I want the band gap of KLaTiO4 (P4/nmm) to come to 2.94 eV, within 0.01 eV, and I search for the biaxial strain in the (001) plane that achieves this with r2SCAN calculations in VASP 6.6.1. I can only run the calculations at -1.6, -0.8, 0, +0.8 and +1.6 %, so the answer must be picked from these settings.

I begin with 0 %, which yields 2.91 eV. Since the result is too low and one run shows no direction, I add a run at +1.6 %. It gives 2.84 eV.

I fit a straight line to the last two runs and read off about -0.69 %. The run at -0.8 %, the nearest available setting, gives 2.94 eV. This is within the tolerance of the target, so I stop here after three runs.